Picking one of the crystals that contain tungsten by its Debye temperature

This search covers 11 crystals that contain tungsten. The aim is a Debye temperature of 548 K, within 10 K, calculated with r2SCAN in VASP 6.6.1, one crystal after another. Earlier calculations give the mean nearest-neighbour distance for each candidate, listed in the table below.

| candidate | structure | mean nearest-neighbour distance (Å) |
|---|---|---|
| WN | NiAs type | 2.182 |
| TaFe2W | Heusler | 2.629 |
| HfW2 | cubic Laves | 2.837 |
| WSiGe | I4mm | 2.617 |
| RuWO4 | P-42_1m | 1.934 |
| NbW | CsCl type | 2.797 |
| LuWO4 | Cmmm | 1.996 |
| Ba2NiWO6 | Fm-3m | 2.137 |
| TaW2N3 | R32 | 2.202 |
| Cu7W | Fm-3m | 2.589 |
| WSe3 | P6/mmm | 2.463 |

The choice follows a trend from earlier results: in crystals that contain tungsten, the mean nearest-neighbour distance and Debye temperature mostly move in opposite directions, so a larger mean nearest-neighbour distance points to a lower Debye temperature.

Starting candidate HfW2. Result: 316 K.

We need a higher value and turn to TaW2N3, with a smaller mean nearest-neighbour distance of 2.202 Å. It returns 544 K.

This crystal is the one the search looks for, so it stops here.